### Finding a crystal with the wanted band gap on the k-point mesh among crystals of three elements

I looked for a crystal among 11 crystals of three elements with a band gap on the k-point mesh of 2.22 eV, give or take 0.08 eV. Each candidate was calculated in turn with PBE+U in VASP. Gaps under 0.1 eV are given as zero. For each candidate the mean atomic mass is already known and given here.

| candidate | structure | mean atomic mass (u) |
|---|---|---|
| Fe2RhO4 | spinel | 39.8 |
| Ni3GeO5 | P4/nmm | 36.5 |
| Na2Mn3O4 | C2/c | 30.5 |
| Ni5CuO8 | R-3m | 34.6 |
| Na2CoF5 | C2/c | 25.0 |
| Mn7ZnO12 | R-3 | 32.1 |
| GdAu2Sn4 | Pnma | 146.6 |
| MgCoF5 | C2/c | 25.5 |
| ErCoO3 | Pnma | 54.8 |
| GdMn4Zn8 | I4/mmm | 69.2 |
| K3Mn2O4 | Fddd | 32.4 |

Earlier results for crystals of three elements show that those with a higher mean atomic mass mostly have a smaller band gap on the k-point mesh. I used this to guide the choice. The search starts at GdAu2Sn4, whose band gap on the k-point mesh is 0.00 eV. That is too low, so next is a crystal with a lower mean atomic mass: ErCoO3, with 54.8 u. It gives 1.46 eV. Too low. I moved to Na2CoF5, whose mean atomic mass is lower at 25.0 u, and got 2.17 eV. This crystal fits the target within the tolerance, and I stopped the search after three runs.